**Search of crystals of three elements for a wanted longitudinal speed of sound**

Among 11 crystals of three elements, which one reaches a longitudinal speed of sound of 4.8 km/s, within 0.2 km/s? Candidates are calculated one by one with PBEsol in VASP. For each candidate, the mean nearest-neighbour distance is available from earlier calculations:

\begin{tabular}{lr}
\hline
candidate & mean nearest-neighbour distance (Å) \\
\hline
CsNa3I4 (Pm-3m) & 3.451 \\
AlInO3 (Imma) & 1.940 \\
Mg2Ni3N (R-3m) & 2.306 \\
BaHI (P4/nmm) & 2.936 \\
Ga3As2N (Cmc2\_1) & 2.130 \\
Mg2RuH6 (Fm-3m) & 1.819 \\
KIrS2 (P-3m1) & 2.580 \\
Al2CuPt (P2/m) & 2.600 \\
Be2CdN2 (P-3m1) & 1.918 \\
ThSeO (P4/nmm) & 2.625 \\
Al4SbAs3 (Pmm2) & 2.487 \\
\hline
\end{tabular}

To pick the next candidate, it helps that earlier results for crystals of three elements show the longitudinal speed of sound mostly falling as the mean nearest-neighbour distance rises: a larger mean nearest-neighbour distance tends to mean a lower longitudinal speed of sound. For Be2CdN2, the first candidate, the calculation gives 6.9 km/s. Since the result is above the target, I picked Al2CuPt, with a larger mean nearest-neighbour distance of 2.600 Å, and got 5.1 km/s. The last two results, joined by a straight line, reach the target at a mean nearest-neighbour distance of about 2.714 Å. So next is ThSeO, with 2.625 Å, giving 4.8 km/s. This crystal matches 4.8 km/s within tolerance, which ends the search.